Among films with (100) faces, a crystal with a given ionisation energy

Which of 13 films with (100) faces has an ionisation energy of 4.59 eV, within 0.20 eV? The ionisation energy is calculated with PBE in CP2K for one candidate at a time. Earlier calculations provide the band gap for every candidate, as collected in the following table.

\begin{tabular}{lrrr}
\hline
candidate & crystal structure & film & band gap (eV) \\
\hline
SiGeN2O(100) & P2\_1 & 4.8 Å & 2.7 \\
GeO2(100) & rutile & 4.4 Å & 2.4 \\
Si2Ge(100) & I-4m2 & 3.9 Å, H-capped & 2.1 \\
HgWTeO6(100) & P-42\_1m & 5.3 Å & 3.0 \\
Sr2MgWO6(100) & I4/m & 5.6 Å & 2.7 \\
Lu2Si3N4O3(100) & P-42\_1m & 3.8 Å & 2.5 \\
ZrSe2(100) & Pca2\_1 & 10.0 Å & 0.8 \\
KAlF4(100) & – & 7 Å, F at the surface & 6.4 \\
ZrTiO4(100) & C2/m & 15.6 Å & 2.3 \\
ZrHfO4(100) & Pmmn & 3.6 Å & 3.8 \\
Al2GaInN4(100) & I-4 & 9.2 Å & 0.5 \\
AlGaO3(100) & C2/m & 11.8 Å & 2.9 \\
Si5Ge(100) & Imm2 & 7.8 Å, H-capped & 1.3 \\
\hline
\end{tabular}

The choice is guided by earlier results for films with (100) faces: in these, a larger band gap mostly comes with a higher ionisation energy. For KAlF4(100), the first candidate, the result is 8.99 eV. Too high a result calls for a smaller band gap, and Si2Ge(100), with 2.1 eV, gives 5.07 eV. Linear estimation from the last two results suggests a band gap of about 1.6 eV. Nearest among those left is Si5Ge(100), with 1.3 eV, which gives 4.58 eV. The crystal thus meets the target within the tolerance, and the search ended.